### Matching a wanted shear modulus within crystals that contain tantalum

Here the goal is a shear modulus of 169.11 GPa, to within 4.00 GPa, among 10 crystals that contain tantalum. I did the calculations one by one with PET-OMat-S in UPET.

For each candidate, the formation energy is known from earlier calculations and is shown below.

```
candidate,structure,formation energy (eV/atom)
TaCr2WN2,P4mm,-0.4736
Ta5NbB4,P4/m,-0.6568
Ta3Ge5,Pmmm,-0.0017
TaWSi2Ge2,C2,-0.1593
TaNbGe2BiSb,Imm2,-0.1318
TaVN,P3m1,-0.8730
TiTa2VB4,P2/m,-0.5312
Ta2VC3,P-6,-0.0788
TaNbP2,Pc,-0.9561
TaNbN2,Pm,-1.1189
```

I chose the next candidate using a trend from earlier results: for crystals that contain tantalum, a higher formation energy mostly means a lower shear modulus.

I started with TaVN, which gives 94.97 GPa. The value is too low, so TaNbN2 is tried next for its lower formation energy of -1.1189 eV/atom. It gives 168.58 GPa. So this is the crystal I was looking for.